The density of V2CdO6 (C2/m) is to be brought to 4.529 g/cm³, within 0.010 g/cm³, by choosing the biaxial strain in the (010) plane. The calculations use UPET 0.3.1 with PET-OMat-S. Calculations can be done at 0, +1, +2 and +3 % and at no other setting.

The first run, at 0 %, gives 4.596 g/cm³. It is known that stretching a crystal usually lowers its density. With the current value too high, the search continues at +1 %, which yields 4.527 g/cm³. The result lies close enough to 4.529 g/cm³, so the search stops after two runs.